Setting the biaxial strain in the (100) plane to obtain a given shear modulus for GeO2 (rutile)

To find where the shear modulus of GeO2 (rutile) equals 129.72 GPa within 0.50 GPa, we vary the biaxial strain in the (100) plane and calculate each setting with PBEsol in Quantum ESPRESSO. We compute this quantity only at 0, +1.5, +3 and +4.5 %.

At 0 %, the calculation yields 131.07 GPa. Because the first run sits at an extreme setting and its value exceeds the target, every remaining candidate lies on one side. The next run uses +1.5 % and yields 129.79 GPa. This run satisfies the tolerance and completes the search.